**Finding a crystal among films that contain bromine that has the wanted minimum direct gap**

Which of these 8 films that contain bromine has a minimum direct gap of 3.810 eV, within 0.090 eV? The minimum direct gap is calculated with PBE in Quantum ESPRESSO, one candidate at a time. The table below lists the mean nearest-neighbour distance of each candidate, as found in earlier calculations.

```
candidate      crystal structure                     film  mean nearest-neighbour distance (Å)
TlBr(001)              rock salt                   13.5 Å                                3.204
BaBrCl(100)               P4/nmm                    9.9 Å                                3.146
Cd3Br2F4(111)                  –  10 Å, Br at the surface                                2.462
Cs2BrCl(010)                C2/m                    5.1 Å                                3.358
PbSbBrO2(100)               I4mm                    7.9 Å                                2.342
CsPbBr3(100)              I4/mcm                   16.6 Å                                3.089
Rb2BrCl(110)              P4/mmm                   14.5 Å                                3.467
Ag2IBr(100)               P4/nmm                    8.6 Å                                2.697
```

Since earlier results for films that contain bromine show a larger mean nearest-neighbour distance mostly going with a larger minimum direct gap, the search follows that pattern when choosing candidates.

A first calculation for Ag2IBr(100) gives a minimum direct gap of 1.454 eV. Too low. We move to a larger mean nearest-neighbour distance and try Rb2BrCl(110) (3.467 Å), which gives 3.870 eV. That matches the target of 3.810 eV, so the search ends here.